This entry documents a search among 10 crystals of four elements for a density of 6.6 g/cm³ (tolerance 0.2 g/cm³), evaluating candidates individually with PBEsol in SIESTA 5.4.2.

The candidates and their known mean atomic mass are as follows.

| candidate | mean atomic mass (u) |
|---|---|
| VInPb2O6 (P4/mmm) | 68 |
| Zr2Co2BiSb (P-4m2) | 105 |
| HfTiCo2Si2 (P2_1/m) | 67 |
| Al5Ga3C2O8 (P1) | 28 |
| MgCd2Hg3Se6 (P3m1) | 110 |
| Al4CoNi2Rh (Pmmm) | 48 |
| LiCu4Sb2P (P4/mmm) | 67 |
| MgZnSi2O6 (Cm) | 24 |
| Al3InAs3P (Pmm2) | 56 |
| Ga2In4Sb3As3 (C2) | 99 |

Among crystals of four elements, a higher mean atomic mass has mostly gone with a higher density in earlier results, and the search uses this as a guide.

The first candidate is HfTiCo2Si2, with a density of 8.3 g/cm³. As the result exceeds the target, the next candidate should have a lower mean atomic mass. Al4CoNi2Rh, with 48 u, yields 6.6 g/cm³. The result is close enough to 6.6 g/cm³, so this is the crystal that was looked for. The search took two runs.